### The volume per atom of Cs2CdSnI6 (P4/m) as a function of biaxial strain in the (100) plane

Calculations with PBE in GPAW are used to answer one question: at which biaxial strain in the (100) plane does Cs2CdSnI6 (P4/m) reach a volume per atom of 46.03 Å³, within 0.06 Å³? The available settings are limited to -0.75, 0, +0.75 and +1.5 %. Other settings cannot be computed.

A first calculation at -0.75 % gives 45.86 Å³. Here the result is too low. Since stretching a crystal usually gives it more volume, we can tell where to look rather than guess. The next run uses +0.75 %, and it yields 46.48 Å³.

Following the straight line through the last two runs leads to about -0.34 %. So the next run is at 0 %, which yields 46.17 Å³. We have now tried -0.75 % and 0 %, which sit next to each other among the settings. Their results lie on either side of 46.03 Å³, but neither is close enough. The best we can report is 0 %, with 46.17 Å³. A straight line between the two points meets the target at roughly -0.34 %.